The task is to find which of 12 crystals of space group P-3m1 that contain sulfur reaches a lattice parameter a of 4.4154 Å ±0.0200 Å. Candidates are run one by one with PBE in the unnamed plane-wave code.

Known mean atomic mass of each candidate:

```
candidate  mean atomic mass (u)
Sn3Te2S                  107.23
Ge3TeS2                   68.27
HgSnPb4S6                111.70
MgCu2SnS4                 49.79
Sn3TeS2                   91.31
Pb3TeS2                  135.55
Eu4HgSnS6                 93.29
Zn2PbSe2S                 87.99
MgHfCu2S4                 57.27
Cd2PbSe2S                103.67
Sr4HgSnS6                 71.84
Mg2PbSe2S                 74.30
```

Among crystals of space group P-3m1 that contain sulfur, those with a higher mean atomic mass have mostly had a larger lattice parameter a in earlier results. That guides which candidate to try. First up: MgCu2SnS4, giving 3.9229 Å. Too low. A higher mean atomic mass should help, so the next candidate is Sn3Te2S, with a mean atomic mass of 107.23 u. It gives 4.4043 Å. This crystal fits, so the search stops.